**Tuning the density of CsTiCl3 (cubic perovskite) by share of Cl replaced by I**

At which share of Cl replaced by I does the density of CsTiCl3 (cubic perovskite) reach 4.63 g/cm³, within 0.06 g/cm³? PBEsol calculations in CP2K answer this. You can run the calculation at 0, 33.3, 66.7 and 100 %, but at no other setting.

The run at 33.3 % comes first and returns 4.21 g/cm³.

Since one run cannot tell which way raises the value, the next run is at 66.7 %, giving 4.62 g/cm³. That meets the target 4.63 g/cm³ within the tolerance. Search complete after two runs.